At what share of Ga replaced by Al does the lattice parameter a of GaAs (zinc blende) reach 5.6745 Å, to within 0.0080 Å? We answer this with calculations using GFN1-xTB in tblite 0.8.0. Calculations can only be run at the following settings: 0, 25, 50 and 75 %.

The first run, at 25 %, gives 5.7188 Å. This lies above the target, and one point alone does not tell us which way to move. At 0 % we obtain 5.7801 Å.

A straight line through the last two runs reaches the target at about 43 %. The nearest available setting is 50 %, which gives 5.6694 Å. This is within the tolerance, so the search stops here.